For MoN (P6_3mc), the biaxial strain in the (0001) plane giving a density of 9.12 g/cm³ within 0.01 g/cm³ is searched for, using PET-OMat-S as implemented in UPET. The settings considered here are restricted to -0.75, 0, +0.75 and +1.5 %.

An initial run is made at 0 % and results in 9.03 g/cm³. It is known that stretching a crystal usually lowers its density. With the current value too low, the calculation was therefore repeated at -0.75 %, which yielded 9.12 g/cm³. The result is therefore sufficiently close to the target of 9.12 g/cm³, and no further runs were needed.